## Determination of the biaxial strain in the (001) plane at which AuI (P4_2/ncm) attains a specified density

The question considered is which biaxial strain in the (001) plane brings the density of AuI (P4_2/ncm) to 8.301 g/cm³, with a tolerance of 0.020 g/cm³. It is answered by PBE+D3(BJ) calculations in VASP. The search is restricted to the computed settings, namely 0, +1.5, +3 and +4.5 %.

The first run, at 0 %, gives 8.564 g/cm³. As stretching a crystal usually lowers its density, and the value obtained so far was too high, the search continued with +3 %. The result was 8.337 g/cm³.

The previous step approached the target without reaching it. A run further on, at +4.5 %, yields 8.241 g/cm³. No setting meets the tolerance. The target of 8.301 g/cm³ lies between the results for the neighbouring settings +3 % and +4.5 %, but neither is close enough. The closer of the two is +3 %, with 8.337 g/cm³. A straight line between the two results reaches the target at about +3.6 %.